We look for the share of Si replaced by Sn at which the bulk modulus of Si2GeN4 (R3m) reaches 225 GPa within 3 GPa, and answer this with PET-OMat-S calculations in UPET. Only the settings 25, 50, 75 and 100 % are open to calculation.

Our first run uses 100 % and returns 167 GPa. A first result below the target at the outermost setting leaves only one direction open. The search therefore turns to 75 % and finds 181 GPa. Continuing in the same direction, we calculate at 50 % and get 198 GPa. The last two runs, joined by a straight line, point to about 10 %. At 25 %, the nearest available setting, the result is 224 GPa. With this value inside the tolerance, no further run is needed.